This search looks among 12 films that contain boron for an electron affinity of 4.513 eV within 0.090 eV. Each candidate is calculated in turn with PBE in Quantum ESPRESSO. Earlier calculations already provide band gap for all candidates, summarised in this table.

```
candidate          crystal structure                    film  band gap (eV)
Al2B5N7(110)                       –  9 Å, Al at the surface          0.186
In2B2SbP3(11-20)                   –  7 Å, Sb at the surface          0.364
BAs(110)                 zinc blende                  20.4 Å          0.329
Ga3B2SbAs4(11-20)                R3m                   7.7 Å          0.850
AlB2SbP2(11-20)                 P3m1                   7.2 Å          0.353
Al3B3PN5(11-20)                    –   9 Å, P at the surface          1.746
Sr2MgB2O6(100)                  C2/m                  12.0 Å          3.212
BSb(110)                           –  8 Å, Sb at the surface          0.249
B4AsPN2(11-20)                   R3m                   5.9 Å          0.851
BN(110)                  zinc blende                  12.8 Å          2.516
InBP2(11-20)                    P3m1                   7.3 Å          0.598
B2SbP(110)                         –   8 Å, P at the surface          0.164
```

Guiding the choice is a rule from earlier results for films that contain boron: as band gap rises, electron affinity mostly falls.

A first calculation on Sr2MgB2O6(100) yields 1.186 eV. Too low. Next is B2SbP(110), whose band gap of 0.164 eV is smaller, with a result of 4.736 eV. Next, AlB2SbP2(11-20) is chosen, since its band gap of 0.353 eV lies nearest to the 0.355 eV given by a straight line through the last two results. It gives 4.544 eV. The search is complete after three runs, since this crystal meets the target.